At what pressure does the lattice parameter c of SiGeO4 (Imm2) come to 9.2980 Å within 0.0200 Å? I determined this with PET-MAD-S 1.6 calculations in UPET. The available runs cover 0, 2.5, 5 and 7.5 GPa and nothing in between.

At 0 GPa the result is 9.3591 Å. At this point the value was too high, and it is known that pressure usually shortens the lattice parameters. Following that, I tried 2.5 GPa, which gave 9.2842 Å. That is close enough, so no further runs were needed. Between the runs, the interpolated setting for exactly 9.2980 Å is about 2.04 GPa.